Task: find the biaxial strain in the (10-10) plane at which the minimum direct gap of ScGaInN3 (P3m1) reaches 1.807 eV, within 0.007 eV. Each run calculates the minimum direct gap with WC in FLEUR. Crystal structures come from a prior relaxation with PBEsol. Only the settings -2.4, -1.6, -0.8 and 0 % are available for runs.

The first run, at 0 %, gives 1.749 eV. The first run used an end of the available range and gave a value below the target. Only settings on one side remain, so −1.6 % is run next. It gives 1.858 eV.

A straight line through the last two runs reaches the target at about −0.85 %. The nearest available setting, −0.8 %, gives 1.811 eV. The result lies within the tolerance of the target, and the search stops after three runs.